### Choice of a crystal among point defects in crystals that contain oxygen by change in volume per atom

The task is to find, among 12 point defects in crystals that contain oxygen, one with a change in volume per atom of 0.57 % within 0.10 %. Candidates are calculated one by one with r2SCAN in the unnamed code.

The distance to the site's neighbours of each candidate is known from earlier calculations and is listed below.

| candidate | crystal structure | defect | mean distance to neighbours (Å) |
|---|---|---|---|
| GaInO3 | P6_3/mmc | 25% Pb | 2.3140 |
| AuPO4 | C2/c | 4.17% Se | 2.1963 |
| Sr3Ti2O7 | I4/mmm | Ga-doped, cell of 48 atoms | 1.9818 |
| ZnSnO3 | R-3 | Ta-doped, cell of 40 atoms | 2.0086 |
| YNbO4 | C2/c | 12.5% N | 1.9848 |
| MgZn3O4 | Cm | Mn-doped, −2.4% biaxial strain in the (11-20) plane, cell of 32 atoms | 2.0200 |
| ZnCr2O4 | I4_1/amd | P-doped, cell of 28 atoms | 2.2472 |
| Cu2O | Pn-3m | Pt-doped, cell of 24 atoms | 2.0332 |
| MgO | rock salt | Pt-doped, cell of 54 atoms | 2.2376 |
| LiTaO3 | R3c | Na-doped, cell of 40 atoms | 2.3049 |
| ThHf2O6 | P-31m | 5.56% N | 2.2485 |
| Mg2ZrO4 | I-42d | 3.12% N | 2.0648 |

Earlier results for point defects in crystals that contain oxygen show that those with a larger distance to the site's neighbours mostly have a larger change in volume per atom. This guides the choice among the candidates.

1. The search starts with ThHf2O6 with 5.56% N, which gives 0.71 %.
2. Too high, so the search moves to a smaller distance to the site's neighbours. The choice is Pt-doped MgO, with 2.2376 Å, which gives 1.55 %.
3. This goes against the rule of thumb: the value for Pt-doped MgO lies further from the target. Other factors besides the distance to the site's neighbours play a part. Since the value lies above the target, Mg2ZrO4 with 3.12% N is chosen next for its smaller distance to the site's neighbours of 2.0648 Å. It yields 0.59 %.

The result lies within the tolerance, so this crystal is the one sought. The search took three runs.